This search finds the volume per atom that brings the pressure of Pb (fcc) to −17.0 GPa, with a tolerance of 0.1 GPa. All runs were done with RPBE+D3(BJ) in the unnamed code. Keep in mind that the calculations are available at 29.11, 29.716, 30.323 and 30.929 Å³ and at no other settings.

Run 1 is at 30.323 Å³ and yields −16.8 GPa. The current value is too high, and a smaller volume means a higher pressure. This points to 30.929 Å³ as the next setting. The run gives −17.1 GPa. That meets the target within the tolerance, which ends the search after two runs. Exactly −17.0 GPa corresponds, by interpolation between the runs, to about 30.727 Å³.